We now ask at which biaxial strain in the (0001) plane the band gap of LiAlO2 (R-3m) reaches 6.84 eV, to within 0.06 eV, and we answer this with calculations using PBEsol+D3 in SIESTA. The only settings at which we can run the calculation are -2.4, -1.2, 0, +1.2 and +2.4 %.

The first run, at 0 %, gives 6.47 eV. That lies below the target. With only one run we do not yet know which way to move, so we add a run at -2.4 %, which yields 7.03 eV. Fitting a straight line to the last two points, we expect the target at about -1.6 %, so the next run is at -1.2 %, the nearest available setting. It yields 6.81 eV. The result therefore lies close enough to the target of 6.84 eV, and we stop after three runs.